### Search over biaxial strain in the (001) plane for a target maximum zone-centre phonon frequency without LO shift in Y2Sc5GaN8 (P4/mmm)

Using PBEsol in the unnamed code, we searched for the biaxial strain in the (001) plane that brings the maximum zone-centre phonon frequency without LO shift of Y2Sc5GaN8 (P4/mmm) to 642.27 cm⁻¹, with a tolerance of 3.00 cm⁻¹. The calculations could only be carried out at -2, -1, 0, +1 and +2 %, so the answer has to be read from these settings.

The first run, at 0 %, gave 631.45 cm⁻¹. That was lower than wanted, but one run could not show which way to go, so we probed at -1 % as well and found 617.06 cm⁻¹.

Following a straight line through the previous two results, we expected to meet the target at about +0.8 %. The closest available setting, +1 %, gave 644.35 cm⁻¹. Since this is within the tolerance, the search was complete.